### Search among crystals that contain strontium for a specified value of the band gap

Calculations with DD-RSH-CAM in VASP 6.6.1 are used to find, among 9 crystals that contain strontium, a crystal whose band gap equals 2.84 eV to within 0.20 eV. Only one candidate is calculated at a time. The crystal structures were relaxed beforehand with r2SCAN.

Known values of the mean atomic mass are collected for every candidate in the table below.

```
candidate             mean atomic mass (u)
SrO (rock salt)                       51.8
SrCa2As2 (P-3m1)                      63.5
Ba2Na4SrCaBi4 (C2/m)                 110.9
Sr2CaO3 (P-3m1)                       43.9
SrCa2Se3 (P-3m1)                      67.4
SrCa2Te3 (P-3m1)                      91.8
SrCa2N2 (P-3m1)                       39.2
Sr2CaSe3 (P-3m1)                      75.4
SrCa2S3 (P-3m1)                       44.0
```

For crystals that contain strontium, a higher mean atomic mass has been found in earlier results to go mostly with a smaller band gap, and the selection was guided accordingly.

A first calculation is performed for SrO and yields a band gap of 6.20 eV.

As the value exceeds the target, a candidate with a higher mean atomic mass is chosen, namely SrCa2Te3 (91.8 u), which yields 2.71 eV.

This crystal is thus the one sought, and no further candidates were calculated. In total, two runs were made.